The task is to find the pressure at which the mean nearest-neighbour distance of Nb2WS6 (P-6m2) reaches 2.4413 Å, within 0.0004 Å, using r2SCAN+D3(BJ) calculations in VASP. Only the settings 0, 0.5, 1, 1.5 and 2 GPa were available for the runs.

At 0 GPa, the first run yields 2.4462 Å.

The value so far is too high. Since pressure usually brings the atoms closer together, the next setting is 1 GPa, which gives 2.4416 Å.

This is within the tolerance, and the search ends after two runs.